**Finding the biaxial strain in the (0001) plane that gives Hg2SeS (P3m1) a target volume per atom**

Using PBE in SIESTA 5.4.2, we seek the biaxial strain in the (0001) plane for which the volume per atom of Hg2SeS (P3m1) comes to 29.7 Å³, allowing a tolerance of 0.1 Å³. Because the runs could be performed only at 0, +1, +2 and +3 %, the search for the wanted value is restricted to these settings.

Starting at +2 %, the calculation returns 29.4 Å³.

The value so far was too low. Because stretching a crystal usually gives it more volume, the next run used +3 %, which gave 29.7 Å³.

This meets the target of 29.7 Å³ within the tolerance, and the search stops.